Of 9 crystals that contain lithium, the one whose mean nearest-neighbour distance equals 2.8334 Å to within 0.0400 Å is to be identified. Calculations are done singly, with PBEsol using Quantum ESPRESSO. For all candidates, the mean atomic mass is available in advance. The values are as follows.

| candidate | structure | mean atomic mass (u) |
|---|---|---|
| LiGaO2 | P6_3/mmc | 27.2 |
| LiTi2AlO6 | Pmm2 | 22.6 |
| Li2W2O7 | P-1 | 44.9 |
| Li3Bi | P6_3/mmc | 57.4 |
| Cs4NaLiSb2Cl12 | I4/mmm | 61.5 |
| Na4Li8HgPb3 | Pm-3m | 60.6 |
| LiNiO2 | P4/mmm | 24.4 |
| CaLi2ZrS4 | Pc | 34.2 |
| LiTa2AgO6 | R32 | 57.3 |

Among crystals that contain lithium, a higher mean atomic mass has in earlier results mostly gone with a larger mean nearest-neighbour distance, and the selection is made accordingly.

The search began with CaLi2ZrS4. Its mean nearest-neighbour distance came out as 2.5444 Å. The result falls short of the target. The next candidate is therefore LiTa2AgO6, whose mean atomic mass is higher at 57.3 u. Its result was 2.0257 Å. The rule of thumb did not hold for LiTa2AgO6, whose result lies further from the target. The mean atomic mass alone is not decisive, so the search proceeds. As the value is too low, the search moved to a higher mean atomic mass, choosing Cs4NaLiSb2Cl12 (61.5 u). The calculation gave 2.8186 Å. This identifies the crystal in question, and no further candidates were examined.